Among 15 crystals that contain aluminium, one with a bulk modulus within 6.0 GPa of 66.2 GPa is sought. Calculations are performed with PBE in VASP for a single candidate at a time.

Values of the volume per atom from earlier calculations are listed below for all candidates.

<table>
<tr><th>candidate</th><th>structure</th><th>volume per atom (Å³)</th></tr>
<tr><td>Al2In3As4P</td><td>R3m</td><td>26.4</td></tr>
<tr><td>Al4RhIr3</td><td>Im-3m</td><td>13.7</td></tr>
<tr><td>AlGaIn4Sb6</td><td>P3m1</td><td>34.4</td></tr>
<tr><td>Al4PN3</td><td>Pm</td><td>12.7</td></tr>
<tr><td>Al3Ni2Rh</td><td>P-3m1</td><td>12.7</td></tr>
<tr><td>AlGa2InO6</td><td>R3</td><td>10.4</td></tr>
<tr><td>Al5AsP4</td><td>R3m</td><td>21.4</td></tr>
<tr><td>Al3InAs3P</td><td>Pmm2</td><td>24.2</td></tr>
<tr><td>AlGa4Sb5</td><td>Imm2</td><td>30.1</td></tr>
<tr><td>AlGa2P3</td><td>Imm2</td><td>20.9</td></tr>
<tr><td>Al3SbAs2</td><td>P3m1</td><td>25.7</td></tr>
<tr><td>TiAl3</td><td>I4/mmm</td><td>15.9</td></tr>
<tr><td>Al3Sb2As</td><td>P-4m2</td><td>27.9</td></tr>
<tr><td>Al3SbP2</td><td>P3m1</td><td>23.7</td></tr>
<tr><td>LiScAl6</td><td>Fm-3m</td><td>16.9</td></tr>
</table>

The choice of candidates is guided by earlier results for crystals that contain aluminium, in which a larger volume per atom mostly accompanies a lower bulk modulus. Starting with AlGa4Sb5, one obtains a bulk modulus of 44.9 GPa. As the result falls short of the target, the next candidate should have a smaller volume per atom. Al2In3As4P, at 26.4 Å³, is chosen and yields 57.1 GPa. Drawing a straight line through the two most recent results, one expects the target at a volume per atom of roughly 23.6 Å³. Among those left, Al3SbP2 (23.7 Å³) is nearest, and its result is 67.5 GPa. The search among the crystals is therefore complete, with this crystal meeting the target of 66.2 GPa.